Which of 11 crystals that contain bismuth has a formation energy of -2.0388 eV/atom, within 0.0700 eV/atom? We calculate the formation energy of one candidate at a time with MACE-MPA-0 in MACE.

Earlier work has calculated the volume per atom for all candidates. The table lists them.

```
candidate    structure  volume per atom (Å³)
Cd2Bi2S4IBr         Cm                  27.5
KSn2BiO6          Pmm2                  14.2
Zr5Bi3Sb      P6_3/mcm                  23.4
RbLaBi          I4/mmm                  42.9
LaPdBiSb        P4/nmm                  27.0
Pd3Rh3Bi5Sb         Cm                  22.0
AlBiO4          P3_221                  16.2
PtBi4           P4/nbm                  29.0
BaCaYBiO6        F-43m                  16.1
Zr5Bi3P       P6_3/mcm                  22.1
NbBiO4           P-4m2                  12.6
```

In earlier results for crystals that contain bismuth, candidates whose volume per atom is larger mostly have a formation energy that is higher. This guides which one the search tries.

We begin with KSn2BiO6, which gives -1.6606 eV/atom. Since the value lies above the target, we choose NbBiO4 for its smaller volume per atom, 12.6 Å³. Its result is -2.0148 eV/atom. This is the crystal the search is after, found after two runs.